For AlNi (CsCl type), the question is what pressure gives a density of 6.265 g/cm³, within 0.010 g/cm³. Runs at different settings were calculated in the unnamed code with PBEsol. Only a fixed set of settings is available for the runs, namely 0, 1.5, 3 and 6 GPa.

The first run, at 0 GPa, gives 6.066 g/cm³. Because pressure raises the density, and the value at this point is too low, it makes sense to move to 1.5 GPa. This run gave 6.118 g/cm³. Following a straight line through the last two points, the target should be reached at about 5.7 GPa. At 6 GPa, the closest setting available, the result is 6.266 g/cm³. The result is within the tolerance, so the search is complete after three runs.